**Finding a crystal with the right band gap among crystals of three elements**

Our goal is to find, among 16 crystals of three elements, a crystal with a band gap of 0.8 eV, to within 0.1 eV. The band gap is calculated with SCAN in GPAW, one candidate at a time. Before any of this, the structures had already been relaxed with PBEsol.

To guide the choice we have the mean atomic mass for all candidates, as listed here.

\begin{tabular}{lrr}
\hline
candidate & structure & mean atomic mass (u) \\
\hline
MgTiO3 & R-3 & 24 \\
CdPb2Te3 & C2 & 152 \\
LiCuO2 & R-3m & 26 \\
TiPtSn & half-Heusler & 121 \\
PtIrSi2 & P2\_1/m & 111 \\
Sn4Se3S5 & Cm & 73 \\
In2AsP & Pmn2\_1 & 84 \\
MgInAg2 & Heusler & 89 \\
Pb2TeSe & P-4m2 & 155 \\
Ge3SeS2 & P-3m1 & 60 \\
Si4Ge3Sn & P3m1 & 56 \\
K2Sn2O3 & R-3m & 52 \\
MgZn3S4 & P3m1 & 44 \\
SrLi4P2 & R-3m & 25 \\
In3P2N & P3m1 & 70 \\
Si2Se3S & C2 & 54 \\
\hline
\end{tabular}

Among crystals of three elements, earlier results show that a higher mean atomic mass mostly comes with a smaller band gap. This guides which candidate we try next.

We start with Pb2TeSe, and its band gap comes out as 0.3 eV.

With the value below the target, CdPb2Te3 is tried next for its lower mean atomic mass of 152 u. The result is 0.8 eV.

That matches the target of 0.8 eV, and we can stop after two runs.